How the biaxial strain in the (11-20) plane is chosen to give TaP (WC type) a wanted density

Here it is shown how the biaxial strain in the (11-20) plane can be found at which the density of TaP (WC type) equals 11.415 g/cm³ to within 0.010 g/cm³. Each run is a calculation with PBEsol in GPAW 26.7.0. Runs are restricted to a fixed set of settings, namely -2.25, -1.5, -0.75 and 0 %.

To begin with, a calculation is made at 0 %. It gives 11.329 g/cm³.

A value that is too low has been obtained. As stretching a crystal usually lowers its density, the next run is made at -1.5 %. This run yields 11.507 g/cm³.

A straight line through the last two runs reaches the target at about -0.72 %. The nearest setting available is -0.75 %, where 11.422 g/cm³ is obtained.

This is within the tolerance, so the search is complete.